Density of CuAu3Sn4 (P2/m) as a function of strain along [001] under uniaxial stress

This run series determines the strain along [001] under uniaxial stress at which the density of CuAu3Sn4 (P2/m) reaches 10.76 g/cm³, within 0.01 g/cm³. Each run is an r2SCAN calculation in VASP. Calculations are restricted to the settings -3, -1.5, 0, +1.5 and +3 %.

Run one uses 0 %. It yields 10.68 g/cm³. The current value is too low. It is known that stretching a crystal usually lowers its density. The search therefore moves to -3 %, which gives 10.77 g/cm³. The result is close enough to the target. The search finishes after two runs. An interpolation between the runs puts the exact value of 10.76 g/cm³ at about -2.67 %.